Screening crystals that contain copper for a target mean nearest-neighbour distance

The question addressed is which of 12 crystals that contain copper reaches a mean nearest-neighbour distance of 2.31 Å, within 0.03 Å. The mean nearest-neighbour distance is obtained candidate by candidate from LDA calculations in SIESTA.

As a basis for the selection, the table lists the previously known mean atomic mass of each candidate.

```
candidate      structure  mean atomic mass (u)
Zn4NiCu3          I4/mmm                  63.9
Al6CoNiCu4          P2/m                  44.5
AlCuRu      half-Heusler                  63.9
GaCuSeS               Cc                  61.1
Al2Ni2CuPt         P-4m2                  71.7
In2CuAg            P-6m2                 100.3
CuScO2               R3m                  35.1
Cu2HgGeS4          I-42m                  66.1
AlCuO2               R3m                  30.6
AlCu              P4/nmm                  45.3
CuAu5Sn6           P-3m1                 146.7
ZrCu             WC type                  77.4
```

Since earlier results for crystals that contain copper show a larger mean nearest-neighbour distance mostly where the mean atomic mass is higher, the candidates are chosen with this in view.

For AlCuO2, the first candidate, the mean nearest-neighbour distance comes out as 1.81 Å.

Since the result is too low, the search moves to a higher mean atomic mass. The candidate ZrCu, whose mean atomic mass is 77.4 u, gives 2.78 Å.

A linear estimate from the two latest results gives a mean atomic mass of approximately 54.7 u. Of the candidates not yet calculated, GaCuSeS lies nearest at 61.1 u, and it yields 2.29 Å.

This result matches the target within the tolerance, so the crystal is the one being looked for. The search required three runs.